# Finding the biaxial strain in the (0001) plane that gives LiAlO2 (R-3m) the wanted mean nearest-neighbour distance

Our goal here: a mean nearest-neighbour distance of 1.9779 Å for LiAlO2 (R-3m), within 0.0030 Å, by choosing the right biaxial strain in the (0001) plane. All runs are done with PBEsol in Quantum ESPRESSO. Calculations are limited to this set: -2.4, -1.2, 0, +1.2 and +2.4 %.

Our starting point is 0 %, with a result of 1.9633 Å. A value that is too low has to be corrected, and because stretching a crystal usually moves its atoms apart, the correction means going to +1.2 %. That run gives 1.9766 Å. That falls within the tolerance, so the search is finished.